Which of 14 crystals that contain titanium has an effective electron mass of 1.126 mₑ, within 0.060 mₑ? We calculate the effective electron mass one candidate at a time with PBE in Quantum ESPRESSO 7.5.

Earlier calculations give the band gap of each candidate:

\begin{tabular}{lrr}
\hline
candidate & structure & band gap (eV) \\
\hline
Sc2TiGeO7 & Cmc2\_1 & 3.1 \\
KTi2BiO6 & Fm-3m & 1.4 \\
TiSi2SnO8 & Immm & 1.9 \\
ZrHfTi2O8 & P2/m & 1.5 \\
Ba2SrCaTi4O12 & I4/mmm & 1.8 \\
TiSi2SnO8 & Pmmm & 1.4 \\
HfTi2SnO8 & Imm2 & 1.8 \\
MgTiO3 & R3m & 2.3 \\
Ba2SrTi4PbO12 & Cm & 2.4 \\
ZrTi2GeO8 & P2 & 2.7 \\
BaSr2Ti3O9 & Cmmm & 1.8 \\
SrTiSnPbO6 & R3m & 2.8 \\
Ba3Ti2SnO9 & P4/mmm & 1.8 \\
Ba2CaTi3O9 & Amm2 & 2.3 \\
\hline
\end{tabular}

Guided by earlier results for crystals that contain titanium, in which the effective electron mass is mostly larger where the band gap is larger, the search proceeds accordingly. We start with Ba2CaTi3O9, which gives 0.825 mₑ. This is too low, so a crystal with a larger band gap follows: ZrTi2GeO8, with 2.7 eV. It gives 1.095 mₑ. No further candidates need to be examined, since this crystal meets the tolerance.